Among 9 crystals that contain niobium, one with a Fermi velocity of 3.126 ×10⁵ m/s within 0.200 ×10⁵ m/s is searched for. Each candidate is calculated in turn with RPBE using GPAW. Known values of the mean atomic mass for all candidates are as follows.

| candidate | structure | mean atomic mass (u) |
|---|---|---|
| NbC | rock salt | 52 |
| NbC | P6_3/mmc | 52 |
| TaNbC2 | P4/mmm | 74 |
| NbMo | R-3m | 94 |
| NbVC2 | P4/mmm | 42 |
| NbNiPt | Imm2 | 116 |
| NbN | rock salt | 53 |
| NbRu | CsCl type | 97 |
| NbPtRu2 | Heusler | 123 |

For crystals that contain niobium, earlier calculations indicate that the Fermi velocity is mostly lower where the mean atomic mass is higher. Candidates are selected with this in mind. A Fermi velocity of 5.602 ×10⁵ m/s is obtained for NbMo, the first candidate. Since the value is too high, NbPtRu2 is calculated next for its higher mean atomic mass of 123 u. The result is 2.992 ×10⁵ m/s. With two runs made in total, this crystal is identified as the one sought.